**Tuning the minimum direct gap of GaAlP2 (P-4m2) by biaxial strain in the (001) plane**

Calculations with G0W0@PBE in ABINIT are used to determine the biaxial strain in the (001) plane at which GaAlP2 (P-4m2) has a minimum direct gap of 2.36 eV, within 0.01 eV. For the relaxation of the structures, which was done first, PBE was used. Calculations are available only at -1, -0.5, 0, +0.5 and +1 %, so the question can be answered only for these settings.

At +0.5 %, the initial calculation yields 2.27 eV. Too low a value after one run leaves the direction open, so +1 % is tried next and gives 2.23 eV. A linear estimate based on the last two results gives about -0.62 %. At -0.5 %, the nearest available setting, the value is 2.36 eV. With this value inside the tolerance, no further runs are needed.

The following table collects every run described in this article, arranged in the sequence in which it was performed.

```json
[
  {"strain (%)": 0.5, "minimum direct gap (eV)": 2.27},
  {"strain (%)": 1, "minimum direct gap (eV)": 2.23},
  {"strain (%)": -0.5, "minimum direct gap (eV)": 2.36}
]
```